## A volume per atom target and a screen of crystals that contain gallium

Which of these 11 crystals that contain gallium has a volume per atom of 21.4 Å³, give or take 0.7 Å³? One candidate at a time, LDA calculations in SIESTA answer that. The mean atomic mass is already known for every candidate, as listed below.

```
candidate   structure  mean atomic mass (u)
Ga2BiP          I-42d                 94.85
GaIn3N4            Cm                 58.78
Ga2GeS4          R-3m                 48.62
GaBPN           P-6m2                 31.38
Al2GaSb2As       P3m1                 73.69
AlGa2N3          Imm2                 34.74
Ga5As3P2          R3m                 63.53
GaInTe2           R3m                109.94
GaBiTeSe2         R3m                112.85
GaInSbAs         Pmm2                 95.31
GaInN2           R-3m                 53.14
```

For crystals that contain gallium, earlier results suggest that a higher mean atomic mass usually comes with a larger volume per atom, so the choice follows that trend. For GaInTe2, the first candidate, the calculation gives 31.6 Å³. With the last result too high, Al2GaSb2As follows (mean atomic mass 73.69 u, which is lower), and it gives 26.5 Å³. A straight line through the last two results puts the target at a mean atomic mass of about 37.44 u. Of those left, AlGa2N3 comes nearest (34.74 u), and it gives 10.8 Å³. Drawing a straight line through the last two points, the target sits near a mean atomic mass of 61.04 u. The closest remaining candidate is GaIn3N4 at 58.78 u, which gives 14.2 Å³. Since the result is below the target, I picked Ga5As3P2, with a higher mean atomic mass of 63.53 u, and got 21.4 Å³. Close enough: this is the crystal that was wanted.